### Finding a crystal of the right mean nearest-neighbour distance among crystals of space group P6_3/mcm

We search 10 crystals of space group P6_3/mcm for a mean nearest-neighbour distance of 2.832 Å, within 0.030 Å, calculating one candidate at a time with r2SCAN in VASP.

Each candidate's mean atomic mass is known already. These values are listed below.

```
candidate,mean atomic mass (u)
Y5Si3,66.1
Zr5Sb4,104.8
La5Sn3,131.3
Ti5Si3,40.4
Li2CO3,12.3
Sc5Ga3,54.2
La5AgPb3,158.2
Zr5Sn4,103.4
La5Pb3,164.5
Ba3P,110.7
```

For crystals of space group P6_3/mcm, earlier results indicate that the mean atomic mass and the mean nearest-neighbour distance mostly rise together, with a higher mean atomic mass going with a larger mean nearest-neighbour distance. We let this guide the search.

Beginning with Zr5Sn4, we find a mean nearest-neighbour distance of 2.923 Å.

The result is too high, so we pick Y5Si3, which has a lower mean atomic mass of 66.1 u. Its calculation gives 2.945 Å.

This goes against the rule of thumb, since Y5Si3 lands further from the target. Other things than the mean atomic mass matter too, and the search carries on. Since the result is above the target, we turn to a crystal with a lower mean atomic mass, namely Ti5Si3 (40.4 u). It gives 2.560 Å.

A linear estimate based on the last two results gives a mean atomic mass of about 58.6 u, and Sc5Ga3, with 54.2 u, is closest among the remaining candidates. Its result is 2.830 Å.

We have therefore found the crystal in question and can stop here.